# The effective electron mass of crystals that contain iodine and a search for a chosen value

My aim was to find a crystal among 9 crystals that contain iodine with an effective electron mass of 0.87 mₑ, allowing a deviation of 0.03 mₑ. Each candidate was calculated separately with vdW-DF-cx in SIESTA 5.4.2. For each candidate, the minimum direct gap is known from earlier calculations, as shown in the following table.

| candidate | minimum direct gap (eV) |
|---|---|
| Cd4P6ICl (C2) | 1.513 |
| Cd2I3Cl (R-3m) | 1.897 |
| Ag3SI (R3) | 1.108 |
| K5ICl4 (R-3m) | 3.825 |
| LaIO (P4/nmm) | 3.224 |
| Sc2I3Br3 (R3) | 2.210 |
| Mg2PI (R3m) | 1.151 |
| CsPbI3 (cubic perovskite) | 1.285 |
| Li4AgI5 (I4/mmm) | 2.965 |

Earlier results for crystals that contain iodine show that those with a larger minimum direct gap mostly have a larger effective electron mass. I used this to guide my choice.

I started with CsPbI3, which gave 0.15 mₑ.

To bring the result up, I went to Li4AgI5, which has a larger minimum direct gap (2.965 eV). Its result was 0.79 mₑ.

From a linear estimate based on the last two results, the target should lie near a minimum direct gap of 3.175 eV. The closest remaining candidate was LaIO, at 3.224 eV, which gave 0.88 mₑ.

I took this crystal as the answer, having made three runs.